Finding the biaxial strain in the (0001) plane at which InN (wurtzite) reaches a given maximum zone-centre phonon frequency without LO shift

Using PET-OMat-S in UPET, we search for the biaxial strain in the (0001) plane at which the maximum zone-centre phonon frequency without LO shift of InN (wurtzite) lies within 0.80 cm⁻¹ of 530.09 cm⁻¹. Only the settings 0, +0.75, +1.5 and +2.25 % are open to calculation, so the search proceeds over this list alone.

A first calculation at 0 % yields 536.24 cm⁻¹.

With the first setting taken from one end of the range, the value it gives is too high, and so the search can only continue in one direction. Moving on to +0.75 %, we obtain 530.34 cm⁻¹.

This is within the tolerance of the target, so the search ends here.